Finding the pressure that gives LiCdH2 (P4/mmm) the wanted lattice parameter a

Question for this entry: at which pressure does the lattice parameter a of LiCdH2 (P4/mmm) come to 3.8620 Å (within 0.0080 Å)? I answer it with r2SCAN+D3(BJ) runs in VASP 6.6.1. Runs are possible at 0, 2.5, 5 and 10 GPa and at no other setting.

Run 1 at 0 GPa: 3.9194 Å. So far the result is too high. I know that pressure usually shortens the lattice parameters, so the next setting to try was 2.5 GPa. It gave 3.8668 Å. This is within tolerance, so the search ends after two runs.